For Ta5NbN6 (Cm) I wanted the pressure at which the mean nearest-neighbour distance reaches 2.051 Å, within 0.002 Å. I searched for it with r2SCAN calculations in VASP 6.6.1. The settings are limited to 0, 5, 10 and 20 GPa, so any run has to use one of them.

I began with a run at 0 GPa and got 2.083 Å. The value so far is too high. Since pressure usually brings the atoms closer together, I moved to 10 GPa, which gave 2.066 Å. Drawing a straight line through the last two results, I expected the target near 18.8 GPa. The closest setting I could use was 20 GPa, which gave 2.051 Å. Since this lies within the tolerance, no further runs were needed. The search took three runs in total.

The runs described above appear in the table below, earliest first.

| pressure (GPa) | mean nearest-neighbour distance (Å) |
|---|---|
| 0 | 2.083 |
| 10 | 2.066 |
| 20 | 2.051 |